# Data for TiNi (P4/nmm): mean nearest-neighbour distance against biaxial strain in the (001) plane

For TiNi (P4/nmm), the biaxial strain in the (001) plane is to be found at which the mean nearest-neighbour distance equals 2.4504 Å to within 0.0010 Å. The question is answered by calculations with LDA, using CP2K 2026.2. No settings other than 0, +1, +2 and +3 % were considered in the calculations.

The value obtained in the first run, at +3 %, is 2.4675 Å. The next run used +2 %, which gave 2.4588 Å. This setting was chosen on the side indicated by physics, since stretching a crystal usually moves its atoms apart and the preceding value was too high. The last two runs, joined by a straight line, place the target at about +1.0 %. At +1 %, the nearest setting available, 2.4505 Å is obtained. The deviation from the target is within the tolerance. The search was therefore closed.

A complete record of the runs, arranged in the order in which they were made, is given in the table below.

| strain (%) | mean nearest-neighbour distance (Å) |
|---|---|
| 3 | 2.4675 |
| 2 | 2.4588 |
| 1 | 2.4505 |